Setting the density of Mo3Sb2 (R-3m) by pressure

This search determines the pressure that brings the density of Mo3Sb2 (R-3m) to 9.40 g/cm³ (tolerance 0.03 g/cm³). Each run is a PBE calculation in SIESTA 5.4.2. Runs are available only at 0, 3, 6 and 9 GPa.

A first calculation at 6 GPa yields 9.20 g/cm³. The current value is too low, and pressure raises the density. This points to 9 GPa as the next setting. It gives 9.38 g/cm³. The value falls inside the tolerance, and the search ends here.